We calculate the work function of 8 films that contain silicon one after another, with LDA in GPAW 26.7.0, until one lands within 0.060 eV of 4.706 eV.

The mean nearest-neighbour distance of each candidate is known from earlier calculations and appears below.

```
candidate,crystal structure,film,mean nearest-neighbour distance (Å)
TaSiGe(010),Fdd2,8.7 Å,2.5708
BaSi2(11-20),P6/mmm,10.2 Å,2.7048
TiSiGe(001),C2/c,10.7 Å,2.5277
Hf2V3Si10(001),–,"10 Å, Hf at the surface",2.4722
TiVSi4(010),Amm2,6.9 Å,2.4245
Si2Ge2SnC(100),Imm2,7.5 Å,2.0650
IrSi2(111),–,"10 Å, Si at the surface",2.4155
HfTiSi3Ge(100),C2,6.4 Å,2.5389
```

Among films that contain silicon, earlier results show that a larger mean nearest-neighbour distance mostly goes with a smaller work function. This guides the choice.

The search begins with HfTiSi3Ge(100), whose work function is 4.365 eV.

That is too low, so the next candidate has a smaller mean nearest-neighbour distance: TiVSi4(010), at 2.4245 Å. It gives 4.725 eV.

This crystal meets the target of 4.706 eV. The search ends after two runs.